# Search for a target density among crystals that contain oxygen

Out of 13 crystals that contain oxygen, I wanted one whose density came to 6.3 g/cm³ within 0.3 g/cm³. I ran r2SCAN calculations in the unnamed plane-wave code, one candidate after another. Here is the mean atomic mass for each candidate, which was known beforehand.

```
candidate              structure  mean atomic mass (u)
CrWSbO                    P4/nmm                  93.4
TaHO3                       R-3c                  46.0
LiTaO3                       R-3                  47.2
BaCe2SnO6                     R3                  63.2
ZrTi3O8                       Pm                  30.2
La2Ag2Si3O10              I4/mmm                  43.4
SrMgO2                      Pnma                  36.0
WO2                     P4_2/mnm                  71.9
Si3SnO8                    P-4m2                  27.6
SrCaTiSnO6                  Pmm2                  39.0
Li4Mn3FeAs4O16                Pm                  28.7
SnPbO3          cubic perovskite                  74.8
MgZn4S2O3                     Cm                  39.8
```

In earlier results for crystals that contain oxygen, the density was mostly higher when the mean atomic mass was higher, which I used to pick the next candidate.

The first candidate was TaHO3, and its density came out as 8.6 g/cm³.

That was too high, so I took a crystal with a lower mean atomic mass next: Si3SnO8, with a mean atomic mass of 27.6 u. It gave 2.4 g/cm³.

The last two points, on a straight line, pointed to a mean atomic mass of about 39.2 u. Among the remaining crystals, SrCaTiSnO6 with 39.0 u was closest. It gave 5.1 g/cm³.

A linear estimate from the previous two results put the target at a mean atomic mass near 44.1 u. Next was La2Ag2Si3O10, whose mean atomic mass of 43.4 u was the closest left, and it came out at 6.5 g/cm³.

That matched the target of 6.3 g/cm³ within the tolerance, which made this crystal the answer.